Which of 12 crystals of space group P-4m2 that contain sulfur has a lattice parameter a of 4.3230 Å, within 0.0300 Å? The lattice parameter a is calculated for one candidate at a time, with PET-OMAD-S+D3(BJ) in UPET 0.3.1. Each candidate's mean atomic mass is known in advance:

| candidate | mean atomic mass (u) |
|---|---|
| Zn6SeS5 | 53 |
| Hg2TeS | 140 |
| CdZnS2 | 60 |
| Mg2SeS | 40 |
| Be2TeS | 44 |
| Cd2TeS | 96 |
| Zn2SeS | 60 |
| Zn2TeS | 73 |
| Hg6SeS5 | 120 |
| Mg2TeS | 52 |
| Cd6SeS5 | 76 |
| SnSO | 56 |

Earlier results for crystals of space group P-4m2 that contain sulfur show a trend. Those with a higher mean atomic mass mostly have a larger lattice parameter a. This guides the choice of the next candidate. First: SnSO. Result: 3.6250 Å. That is too low. Next comes a crystal with a higher mean atomic mass: Hg2TeS, at 140 u. It gives 4.3343 Å. The target was 4.3230 Å. This crystal meets it. No further candidates are needed.